Target mean nearest-neighbour distance for TaO2F (P4_2/mmc): search over pressure

The aim is to find the pressure at which the mean nearest-neighbour distance of TaO2F (P4_2/mmc) reaches 1.946 Å, within 0.001 Å. This is determined by calculations with PBE in Quantum ESPRESSO 7.5. Calculations are available only at the following settings: 0, 1.5, 3, 4.5 and 6 GPa.

The search starts at 0 GPa, with a result of 1.965 Å. It is known that pressure usually brings the atoms closer together. As the value was too high, the search moved to 3 GPa, and the result was 1.955 Å. A straight line through the last two runs reaches the target at about 5.7 GPa. The nearest available setting is 6 GPa, which gives 1.946 Å. This is within the tolerance, and the search was stopped after three runs.